At what share of Br replaced by I does the Debye temperature of LiBr (rock salt) come to 206 K, within 4 K? To answer this, we ran calculations with PET-OMAD-S in UPET at a sequence of settings. Our runs are restricted to 0, 25, 75 and 100 %, which means any answer must come from among these points.

A first run at 25 % yielded 253 K.

Since the value was above the target and one run alone gave no indication of direction, we tried 100 % next and obtained 208 K.

The result matches the target of 206 K within the tolerance, and with two runs made the search was finished.